The question was at which strain along [001] under uniaxial stress the mean nearest-neighbour distance of Li2Fe2AsP (P4mm) reached 2.336 Å, within 0.001 Å. I answered it with calculations using PBEsol in VASP 6.6.1. Runs were possible at -2.25, -1.5, -0.75 and 0 % and at no other settings.

At 0 %, the first result was 2.359 Å. With the result too high, I used the fact that stretching a crystal usually moves its atoms apart to pick the side of the next step. -0.75 % gave 2.351 Å. From a linear estimate based on the last two runs, the target lay at about -2.16 %. I used -2.25 %, the nearest setting available, and got 2.336 Å. Since that was close enough to 2.336 Å, no further runs were needed.

Below is the full list of runs, in the same order as they were made.

```
strain (%),mean nearest-neighbour distance (Å)
0,2.359
-0.75,2.351
-2.25,2.336
```